In this example, the share of Y replaced by Pb is sought at which the volume per atom of YS (rock salt) reaches 20.56 Å³, within 0.30 Å³. The question is answered by calculations with PBEsol in SIESTA. Runs are restricted to a fixed set of settings, namely 0, 25, 50, 75 and 100 %.

At 25 %, the first run gives 21.82 Å³.

This value is too high. From a single run it cannot be told in which direction to go, so a second run is made at 0 %. It gives 20.41 Å³. The difference from the target, 20.56 Å³, is now within the tolerance, so the search can be ended.